At which biaxial strain in the (001) plane does the minimum direct gap of GeS2 (Ibam) reach 1.730 eV, within 0.007 eV? We answer this with LDA calculations in SIESTA 5.4.2. All calculations use structures relaxed beforehand with r2SCAN+D3(BJ). Our setup supports runs at -2.4, -1.2, 0, +1.2 and +2.4 % only.

The first run, at 0 %, gives 1.762 eV. To find the direction after a result above the target, we run at +2.4 % and obtain 1.838 eV. The last two runs, joined by a straight line, point to roughly -1.0 %. At -1.2 %, the nearest available setting, the result is 1.727 eV. That is within the tolerance, which ends the search after three runs.